At what biaxial strain in the (0001) plane does the strain normal to the plane of TiOF (R-3m) reach 1.74 %, within 0.20 %? Calculations with PBEsol in VASP were used to find out. Calculations are available only at the following settings: -1, -0.5, +0.5 and +1 %.

Starting from +1 %, the first result is -1.41 %. The value so far is too low. Since a crystal that is stretched in a plane usually gets thinner across it, the next setting to try is +0.5 %, which gives -0.73 %.

From the last two runs, a linear estimate places the target at about -1.32 %. At -1 %, the closest available setting, the result is 1.67 %. The search is finished: the result lies within the tolerance, reached in three runs.